**Finding the right strain along [110] under uniaxial stress for a chosen minimum direct gap in LiSbO2 (P4mm)**

The goal is a minimum direct gap of 1.904 eV for LiSbO2 (P4mm), give or take 0.008 eV. The question is what strain along [110] under uniaxial stress gets there. We use rSCAN calculations in GPAW to find out. Before these calculations, the structures had been relaxed with rev-vdW-DF2. Runs were possible at a fixed set of settings only. These were -1.6, -0.8, 0, +0.8 and +1.6 %.

The search begins at −1.6 %, with a result of 2.062 eV.
With 0 %, the value is 1.978 eV. This setting comes next because the first run, at one end of the range, gave a value that was too high. Only one side was left to try.
A linear estimate from the last two results points to about +1.41 %. We run the closest setting, +1.6 %, and get 1.899 eV.
Done. At +1.6 %, we get 1.899 eV. In total, the search needed three runs.